### A search of crystals that contain arsenic for a given formation energy

Among 11 crystals that contain arsenic, one is to be found whose formation energy equals -0.362 eV/atom within a tolerance of 0.030 eV/atom. The candidates are calculated one after another, with PBE in VASP.

The volume per atom of each candidate is known from earlier calculations and is listed in the table below.

```
candidate       structure  volume per atom (Å³)
Bi6Sb2AsPCl2O8         P1                 19.42
Ga4Sb3As             P3m1                 28.42
YFe4As2          P4_2/mnm                 14.41
Al3SbAs2             C222                 25.65
Ti4MnAs            P4/mcc                 16.15
Al2In2AsP3           Amm2                 24.12
Al2Ga2InAs2P3          Cm                 22.95
Y2GaCd2As            Amm2                 22.89
Al6GaBAs8            P3m1                 22.43
LaAsO3             P2_1/m                 14.50
Ga2InAs3               Cm                 25.69
```

Earlier results for crystals that contain arsenic show that those with a larger volume per atom mostly have a higher formation energy. This is used to guide the choice of the next candidate.

The first candidate is Bi6Sb2AsPCl2O8, and its formation energy is found to be -0.943 eV/atom. As the result is too low, Al2In2AsP3 is taken next, its volume per atom of 24.12 Å³ being larger. The calculation gives -0.394 eV/atom. If the last two results are joined by a straight line, the target corresponds to a volume per atom of roughly 24.39 Å³. Among those not yet calculated, Al3SbAs2 (25.65 Å³) is nearest, and the result is -0.353 eV/atom. This result is within the tolerance of the target, so the search among the crystals is complete.